Searching crystals with the Heusler structure for a wanted lattice parameter a

Here we have 12 crystals with the Heusler structure, and we look for one with a lattice parameter a of 6.1507 Å, within 0.0700 Å. The lattice parameter a is calculated for one candidate at a time with r2SCAN in VASP.

Here is the mean atomic mass of each candidate, which is already known:

```
candidate,mean atomic mass (u)
NbCo2Pt,101.46
MnAlNi2,49.83
AlRuMo2,79.99
LiMg2Tl,64.98
Eu2InHg,154.83
LiIn2Rh,84.87
NaLi2As,27.95
SrCaCd2,88.13
CsK2Bi,105.02
Mg2CdAg,67.22
LiGa2Pd,63.20
LiIn2Ge,77.30
```

Earlier results tell us something useful about crystals with the Heusler structure: when the mean atomic mass is higher, the lattice parameter a is mostly larger as well. This guides which candidate we pick. For LiIn2Ge, the first one we try, the lattice parameter a is 7.0528 Å. We are above the target, which points to a lower mean atomic mass. The next candidate is MnAlNi2, with a mean atomic mass of 49.83 u, and it gives 5.7641 Å. With a straight line through the last two results, the target should be at a mean atomic mass of about 58.07 u. Nearest to that among the rest is LiGa2Pd, at 63.20 u, which gives 6.1096 Å. This is the one we were after, with the target of 6.1507 Å met, and the search ends after three runs.